The aim was to find the strain along [100] under uniaxial stress at which the mean nearest-neighbour distance of Sr3Mg2Zr3 (P-4m2) reached 3.2452 Å, within 0.0010 Å. Each run was a PBE calculation in VASP. Runs were possible only at 0, +0.8, +1.6 and +2.4 %.

A first run was made at 0 %, giving 3.2634 Å.
Because the first run had already used an extreme setting and its value was too high, the search could only move in one direction. The next run used +1.6 %, which gave 3.2451 Å.
The result matched the target of 3.2452 Å within the tolerance, and no further runs were made.